Finding a target ionisation energy among films with (110) faces

The search covers 10 films with (110) faces. Target: an ionisation energy of 4.458 eV, within 0.060 eV. Each run is one PBEsol calculation in the unnamed plane-wave code for one candidate. From earlier calculations, the mean nearest-neighbour distance of each candidate is known:

```
candidate      crystal structure                    film  mean nearest-neighbour distance (Å)
Mn2As2O7(110)               C2/m                  10.4 Å                                 1.77
SnSeS(110)                  Imma                   8.0 Å                                 2.56
BaSe(110)              rock salt                   9.3 Å                                 3.12
YSc4GaN6(110)                  –  9 Å, Ga at the surface                                 2.16
SnPbO3(110)                 Cmcm                  12.4 Å                                 2.10
BSbO4(110)              I4_1/amd                   4.4 Å                                 1.60
WSiO4(110)                I4_1md                   4.3 Å                                 1.73
GaAlN2(110)               P4/mmm                   8.3 Å                                 2.04
Cd2SeS(110)               P4/mmm                   5.5 Å                                 2.65
LaBiTe2O(110)             P4/nmm                   8.5 Å                                 2.63
```

In films with (110) faces, mean nearest-neighbour distance and ionisation energy mostly move in opposite directions: a larger mean nearest-neighbour distance goes with a lower ionisation energy. Earlier results show this, and we use it here.

The search begins with YSc4GaN6(110), which gives 4.387 eV.

Since the result is too low, we choose a crystal with a smaller mean nearest-neighbour distance. This is GaAlN2(110), at 2.04 Å. Its result is 4.403 eV.

So GaAlN2(110) is the answer. Its value of 4.403 eV meets the target of 4.458 eV.